Determination of the thickness of a film with (11-20) faces that yields a target minimum direct gap in AlGaPN (P3m1)

At which thickness of a film with (11-20) faces does the minimum direct gap of AlGaPN (P3m1) attain 1.58 eV, within a tolerance of 0.04 eV? This question is addressed by PBEsol calculations in Quantum ESPRESSO. Calculations could be carried out only at 3.5, 5.2, 6.9 and 8.6 Å.

An initial calculation at 8.6 Å yields 1.06 eV.
A result that is too low at the outermost setting leaves only one direction open. The subsequent run therefore used 6.9 Å, for which the value was 1.50 eV.
The direction was right but the step too small. A run at 5.2 Å, further along, gives 1.60 eV.
The value thus meets the target of 1.58 eV within the stated tolerance, and the search ends here after three runs.